### Target electron affinity within a set of films that contain oxygen

The aim is to find which of 15 films that contain oxygen has an electron affinity of 6.59 eV, to within 0.10 eV. The electron affinity is calculated for one candidate at a time with PBE in the unnamed plane-wave code.

Earlier calculations give the following values of mean nearest-neighbour distance for the candidates.

```
candidate        crystal structure    film  mean nearest-neighbour distance (Å)
ScAlMgO4(11-20)                R3m   6.5 Å                               1.8982
LaAgO2(11-20)             P6_3/mmc   3.8 Å                               2.0705
LaAgSO(100)                 P4/nmm  12.3 Å                               2.4468
SrCeO3(11-20)                 P3m1   7.7 Å                               2.2078
Y2Si2O7(110)                  C2/m   5.4 Å                               1.7447
EuGdO2(11-20)                  R3m   7.7 Å                               2.2183
Mg2SnO4(100)                  Pbam  13.0 Å                               2.0163
Mg3ZnO4(11-20)                R-3m   7.6 Å                               2.0498
MnMoO4(001)                   P2/c   9.9 Å                               1.8395
Cu2P2O7(110)                  C2/m  10.4 Å                               1.6129
GaCuO2(10-10)             P6_3/mmc  13.1 Å                               1.8955
Mg2ZnO3(010)                  Immm   4.3 Å                               2.1217
SnSiO4(100)                    I-4  13.1 Å                               1.6975
SiO2(110)                   C222_1   4.4 Å                               1.6382
Al2O3(100)                    Pbcn   3.5 Å                               1.8290
```

Previous results show a tendency, within films that contain oxygen, for a larger mean nearest-neighbour distance to go with a smaller electron affinity. This informs the order in which candidates are examined.

First to be calculated is SrCeO3(11-20), with an electron affinity of 2.40 eV. The result lies below the target. The next choice, Cu2P2O7(110), has a smaller mean nearest-neighbour distance of 1.6129 Å and gives 6.56 eV. This meets the target of 6.59 eV to within tolerance, and the search among the crystals ends.